The band gap of GaAlN2 (P3m1) as a function of the biaxial strain in the (0001) plane

We seek the biaxial strain in the (0001) plane at which GaAlN2 (P3m1) attains a band gap of 3.7 eV, within 0.1 eV, using HSE06@PBE calculations in GPAW. Before these calculations, the structures were relaxed using PBEsol. Calculations are, however, available only at 0, +1.5, +3 and +4.5 %, so the answer must be drawn from these settings alone.

The first run, at 0 %, gives 4.1 eV. At the extreme setting tried first, the value came out too high. This leaves only the settings on one side of it, and of these +1.5 % is the next to be tried, yielding 4.0 eV. Since the previous step fell short, the setting is advanced to +4.5 %, where the result is 3.4 eV. A straight line through the last two runs reaches the target at about +3.0 %. The nearest available setting is +3 %, which gives 3.7 eV. This falls within the tolerance, and the search concludes after four runs.